Question: which biaxial strain in the (001) plane gives SnO (P4/nmm) a density of 6.55 g/cm³, within 0.01 g/cm³? It is answered by runs with PBE+D3(BJ) in VASP. At settings other than -1.6, -0.8, 0, +0.8 and +1.6 %, no runs are possible.

Starting at 0 %, the result is 6.40 g/cm³. The value so far is too low. Since stretching a crystal usually lowers its density, the next setting is -1.6 %, which gives 6.54 g/cm³. The search therefore ends here, after two runs, with a result close enough to 6.55 g/cm³.